There are 10 films that contain silicon to choose from. The aim is a minimum direct gap of 1.460 eV, within 0.100 eV. Candidates are calculated one after the other with PBEsol in VASP 6.6.1. We begin with known results. Earlier calculations provide the mean nearest-neighbour distance of each candidate, as listed below.

\begin{tabular}{lrrr}
\hline
candidate & crystal structure & film & mean nearest-neighbour distance (Å) \\
\hline
CaAl2Si2(11-20) & P-3m1 & 8.3 Å & 2.5671 \\
MgSiN2(11-20) & R3m & 4.6 Å & 1.7615 \\
Si4GeC(010) & Imm2 & 3.6 Å & 2.0665 \\
ScAlSi2O7(001) & – & 9 Å, Sc at the surface & 1.6589 \\
Si2N2O(010) & Cmc2\_1 & 8.3 Å & 1.6492 \\
ZrSiSO3(110) & – & 9 Å, S at the surface & 1.8007 \\
MoSi3C4(11-20) & P3m1 & 6.2 Å & 1.8388 \\
Rb2SiF6(110) & Fm-3m & 11.9 Å & 1.9730 \\
AlSiP3(001) & Pnma & 6.1 Å & 2.2670 \\
LaTaSi2O8(100) & I-4m2 & 10.3 Å & 1.7323 \\
\hline
\end{tabular}

For films that contain silicon, earlier results indicate that the mean nearest-neighbour distance and the minimum direct gap tend to move in opposite directions. This informs which candidate to try.

The search starts with Si2N2O(010), which gives 3.088 eV. This is too high. The next candidate should have a larger mean nearest-neighbour distance. We take MoSi3C4(11-20), with a mean nearest-neighbour distance of 1.8388 Å. It gives 0.310 eV. Drawing a straight line through the last two points, we expect the target at a mean nearest-neighbour distance of roughly 1.7603 Å. We take MgSiN2(11-20) (1.7615 Å), the nearest remaining. The result is 1.400 eV. For MgSiN2(11-20), the result of 1.400 eV is acceptable. The search is complete.